The aim is to find the pressure that brings the shortest interatomic distance of BeTe (zinc blende) to 2.421 Å, to within 0.006 Å. Calculations use r2SCAN in the unnamed code. We can run at -2, -1, 0, 0.9, 2.1, 4.5, 9, 15, 22.5 and 30 GPa only.

Starting at 22.5 GPa, the calculation yields 2.263 Å. The value so far is too low. Since pressure usually brings the atoms closer together, the next run uses 15 GPa, which gives 2.308 Å. Drawing a straight line through the last two points puts the target near -3.83 GPa. We run the closest available setting, -2 GPa, and get 2.479 Å. A straight line through the last two runs reaches the target at about 3.77 GPa. The nearest available setting is 4.5 GPa, which gives 2.396 Å. Linearly, the last two runs point to about 2.54 GPa. Running at 2.1 GPa, the nearest available, yields 2.423 Å. That is close enough to the target of 2.421 Å, and the search stops here.

For reference, all runs appear in the following table in order of execution.

| pressure (GPa) | shortest distance (Å) |
|---|---|
| 22.5 | 2.263 |
| 15 | 2.308 |
| -2 | 2.479 |
| 4.5 | 2.396 |
| 2.1 | 2.423 |